## A screen of crystals that contain oxygen for a chosen minimum direct gap

We search 12 crystals that contain oxygen for one with a minimum direct gap of 0.75 eV to within 0.08 eV, running r2SCAN calculations in the unnamed plane-wave code one candidate at a time. We took structures that had already been relaxed with PBE+D3(BJ). Below, each candidate is listed with its mean atomic mass, which we already know.

| candidate | mean atomic mass (u) |
|---|---|
| Ga4GeO8 (C2/m) | 36.9 |
| ZnSnO2 (P4mm) | 54.0 |
| MgSnO2 (P4mm) | 43.8 |
| ZrHfSi2O8 (C2/m) | 37.8 |
| LiBiSO (P4/nmm) | 66.0 |
| ZnSnO2 (P4/nmm) | 54.0 |
| LiLaSO (P4/nmm) | 48.5 |
| AgBiO2 (P4mm) | 87.2 |
| CdSnO2 (P4mm) | 65.8 |
| LiBiO2 (P4mm) | 62.0 |
| CdSnO2 (P4/nmm) | 65.8 |
| V2O5 (P2_1/m) | 26.0 |

Earlier results for crystals that contain oxygen show that those with a higher mean atomic mass mostly have a smaller minimum direct gap. We use this to guide the choice.

1. The first candidate is ZnSnO2 (P4/nmm), with a minimum direct gap of 1.68 eV.
2. With the result above the target, the next choice is LiBiSO, which has a higher mean atomic mass of 66.0 u. Its result is 2.00 eV.
3. The rule of thumb does not hold for LiBiSO, whose result moved away from the target. Other factors besides the mean atomic mass matter, so we carry on. Since the result is above the target, we pick a crystal with a higher mean atomic mass, namely AgBiO2 (87.2 u). It gives 0.75 eV.

That lies close enough to 0.75 eV, so this is the crystal the search was meant to find.